# Search over biaxial strain in the (11-20) plane for the mean nearest-neighbour distance of LuGaO3 (P6_3/mmc)

Looking for the biaxial strain in the (11-20) plane that gives LuGaO3 (P6_3/mmc) a mean nearest-neighbour distance of 1.9487 Å (within 0.0020 Å). Using PET-MAD-S 1.6 in UPET. The available settings are -2.4, -1.6, -0.8 and 0 %. Nothing in between can be run.

At 0 % the value is 1.9796 Å. The result is too high. From physics, stretching a crystal usually moves its atoms apart. So the search goes to -1.6 %. It gives 1.9589 Å. A line through the last two points hits the target near -2.39 %. Closest option is -2.4 %. Got 1.9494 Å. This meets the target of 1.9487 Å. Done after three runs.